From a set of 12 crystals that contain aluminium, a crystal with a formation energy of -0.338 eV/atom, allowing a deviation of 0.070 eV/atom, is to be found. Each candidate is calculated individually in VASP 6.6.1 at the LDA level.

The following table gives the known mean atomic mass of every candidate.

<table>
<tr><th>candidate</th><th>mean atomic mass (u)</th></tr>
<tr><td>ScAl3N4 (P-43m)</td><td>23</td></tr>
<tr><td>AlInCu2O4 (P-3m1)</td><td>42</td></tr>
<tr><td>GaAlN2 (Cm)</td><td>31</td></tr>
<tr><td>Ta3AlCo8 (P3m1)</td><td>87</td></tr>
<tr><td>Zr2AlC (P6_3/mmc)</td><td>55</td></tr>
<tr><td>LaAlO3 (P-6m2)</td><td>43</td></tr>
<tr><td>AlIn6Sb7 (I-4m2)</td><td>112</td></tr>
<tr><td>Y2ScAlN4 (R-3m)</td><td>38</td></tr>
<tr><td>AlIn3Sb4 (Cm)</td><td>107</td></tr>
<tr><td>Al2NiCu (Cmmm)</td><td>44</td></tr>
<tr><td>V3Al (Fm-3m)</td><td>45</td></tr>
<tr><td>Al3AsN4 (P-43m)</td><td>26</td></tr>
</table>

The choice of candidates is guided by earlier results for crystals that contain aluminium, in which a higher mean atomic mass mostly goes with a higher formation energy.

A first calculation is made for AlInCu2O4, yielding -1.809 eV/atom. This result is below the target, so a crystal with a higher mean atomic mass is taken next: Ta3AlCo8, whose mean atomic mass is 87 u. It gives -0.336 eV/atom. This crystal is therefore accepted as the one looked for, and the search is concluded.